Which of 12 crystals of two elements has a density of 9.0 g/cm³, within 0.4 g/cm³? The density is calculated with PBE in the unnamed plane-wave code, one candidate at a time.

We already have the mean atomic mass for all candidates, as listed here.

| candidate | mean atomic mass (u) |
|---|---|
| RhOs2 (Immm) | 161.1 |
| LiHg2 (cubic Laves) | 136.0 |
| WSn (Fd-3m) | 151.3 |
| In4Ru (Im-3m) | 112.1 |
| Si4Se3 (P-43m) | 49.9 |
| BaW (P3_221) | 160.6 |
| KBr (rock salt) | 59.5 |
| Ta2Ru (antifluorite) | 154.3 |
| Al2Cu (P-62m) | 39.2 |
| MgH (P4/mmm) | 12.7 |
| BeAl3 (P-6m2) | 22.5 |
| GaCo (rock salt) | 64.3 |

Among crystals of two elements, a higher mean atomic mass has mostly gone with a higher density in earlier results. The search uses this to pick candidates.

The search begins with MgH, whose density is 1.5 g/cm³. The result is too low. We move to a crystal with a higher mean atomic mass, In4Ru (112.1 u), which gives 7.5 g/cm³. Through the last two results a straight line suggests a mean atomic mass near 136.9 u. LiHg2, at 136.0 u, is the nearest of the remaining candidates and gives 9.1 g/cm³. Since this lies within the tolerance, the search ends with this crystal.